At which biaxial strain in the (0001) plane does the effective hole mass of ScInO3 (R32) reach 1.81 mₑ, within 0.04 mₑ? This is determined here through mBJ calculations in VASP. The structures used here are those obtained from an earlier relaxation with PBEsol. Calculations are available only at the following settings: 0, +1, +2 and +3 %.

The first run, at 0 %, gives 1.63 mₑ. An extreme setting was used for the first run, and the resulting value fell short of the target. The remaining settings all lie on one side of it. Of these, +1 % came next and gave 1.70 mₑ. A straight line through the last two runs reaches the target at about +2.6 %. The nearest available setting, +3 %, gives 2.84 mₑ. The target lies between the results at +1 % and +3 %, so +2 % is tried next. It gives 1.79 mₑ. With this result inside the tolerance, the search stops. By interpolation, a value of precisely 1.81 mₑ corresponds to roughly +2.02 %.